Target volume per atom of ZrTi4V2N7 (R3m): scan over biaxial strain in the (0001) plane

We searched for the biaxial strain in the (0001) plane that brought the volume per atom of ZrTi4V2N7 (R3m) to 9.71 Å³, within 0.02 Å³, using PET-OMat-S calculations in UPET 0.3.1. Only the settings -1, 0, +1 and +2 % were accessible to the calculations.

The search began with a run at -1 % and a result of 9.61 Å³.

The value at that point was too low. Since stretching a crystal usually gives it more volume, the next run used +1 %, which gave 9.82 Å³.

A linear estimate from the last two runs put the target at about 0.0 %, so we ran at 0 %, the closest setting available. It gave 9.72 Å³.

That result was close enough to 9.71 Å³, so the search stopped after three runs.